The task is to pick, from 8 hafnium vacancies, the one whose defect formation energy is 16.029 eV within 0.400 eV. We work through the candidates one by one, using PBE in GPAW. Here is the outward shift of the neighbours for each candidate, as found in earlier calculations.

| candidate | crystal structure | defect | mean outward shift of neighbours (Å) |
|---|---|---|---|
| Hf2Ge | I4/mcm | Hf vacancy, cell of 23 atoms | 0.0 |
| ZrHf3O8 | I-42m | Hf vacancy (site 1 of 2), cell of 23 atoms | 0.1 |
| ZrHf3C4 | R-3m | Hf vacancy (site 1 of 2), cell of 31 atoms | 0.1 |
| HfO2 | – | Hf vacancy, sheet, cell of 35 atoms | 0.2 |
| HfC | P6_3mc | Hf vacancy (site 1 of 2), cell of 31 atoms | 0.1 |
| Hf2SiSnO8 | I-4m2 | Hf vacancy (8-fold site), cell of 23 atoms | 0.3 |
| HfSeS | – | Hf vacancy (next to 4 S and 2 Se), sheet, cell of 35 atoms | 0.0 |
| Cs2HfI6 | Fm-3m | Hf vacancy, cell of 35 atoms | 0.0 |

A useful pattern from earlier results: among hafnium vacancies, a larger outward shift of the neighbours mostly comes with a higher defect formation energy. We will use this as a guide.

1. We start with the Hf vacancy in ZrHf3C4. The calculation gives 9.488 eV.
2. Since the value falls short, we look for a larger outward shift of the neighbours. The Hf vacancy in HfO2 has 0.2 Å, and its result is 16.067 eV.

This crystal matches the target closely enough, and the search is complete.